For a set of 9 crystals that contain potassium, a candidate with an elastic constant C12 of 46.55 GPa, within 1.00 GPa, was sought. The calculations were performed with SevenNet 0.13.0 and SevenNet-l3i5, one candidate at a time. The following table lists the candidates together with their mean nearest-neighbour distance, taken from earlier calculations.

| candidate | mean nearest-neighbour distance (Å) |
|---|---|
| KBiF6 (P4_2/mcm) | 2.12 |
| K2WCl6 (Fm-3m) | 2.65 |
| KLaRu2O6 (P4/mmm) | 2.14 |
| RbKZn2F6 (P4/mmm) | 2.24 |
| KBiF4 (R-3m) | 2.40 |
| KBrO4 (I4_1/a) | 1.86 |
| K2Pb2CS (P3m1) | 2.76 |
| RbKBr2 (P4/mmm) | 3.56 |
| KMgF3 (cubic perovskite) | 2.19 |

Candidates were selected with the help of earlier results for crystals that contain potassium, which show that a larger mean nearest-neighbour distance mostly coincides with a lower elastic constant C12. The first candidate was KLaRu2O6, for which an elastic constant C12 of 93.35 GPa was obtained. This result is too high, so a crystal with a larger mean nearest-neighbour distance was chosen next: K2Pb2CS, whose mean nearest-neighbour distance is 2.76 Å. It gave 9.45 GPa. According to a linear estimate, the target corresponded to a mean nearest-neighbour distance of about 2.49 Å. The next candidate was KBiF4 (2.40 Å), which gave 40.82 GPa. Fitting a straight line to the last two results pointed to a mean nearest-neighbour distance of about 2.33 Å. Next was RbKZn2F6, with 2.24 Å, the nearest available. Result: 46.64 GPa. With this value, the crystal sought was found, and no further candidates were examined.